The question is which of 13 films that contain gallium has an electron affinity within 0.04 eV of 3.56 eV. Calculations with PBE in VASP are made for one candidate after another. The geometries used here come from an earlier relaxation with PBEsol. The band gap of each candidate is known from earlier calculations. The following table lists these values.

| candidate | crystal structure | film | band gap (eV) |
|---|---|---|---|
| GaInN2(11-20) | P3m1 | 10.1 Å | 0.8 |
| Al4GaAs5(100) | Imm2 | 8.0 Å | 1.1 |
| GaInSb2(11-20) | P3m1 | 6.7 Å | 0.5 |
| Al2GaInP4(11-20) | R3m | 9.8 Å | 1.0 |
| Al2Ga3P4N(11-20) | R3m | 3.7 Å | 2.3 |
| GaAlAs2(11-20) | R3m | 16.1 Å | 0.9 |
| Ga3Sb2As(11-20) | P3m1 | 8.5 Å | 0.7 |
| Al2Ga2InSb5(11-20) | R3m | 8.8 Å | 0.7 |
| GaAlN2(11-20) | – | 8 Å, Ga at the surface | 2.2 |
| Al5Ga3B2N10(11-20) | – | 8 Å, B at the surface | 2.2 |
| GaInTl2Se4(110) | P2/m | 17.0 Å | 0.3 |
| GaP(110) | zinc blende | 13.5 Å | 0.9 |
| Al2GaAs3(100) | I-4m2 | 8.0 Å | 1.1 |

Earlier results for films that contain gallium point to a relation between band gap and electron affinity. A larger band gap mostly comes with a smaller electron affinity. The search is guided by this relation.

The first candidate, GaP(110), gives 4.35 eV. The result is above the target. The next candidate, GaAlN2(11-20), has a larger band gap of 2.2 eV and gives 3.53 eV. This value is within the tolerance. The search thus ends after two runs with this crystal.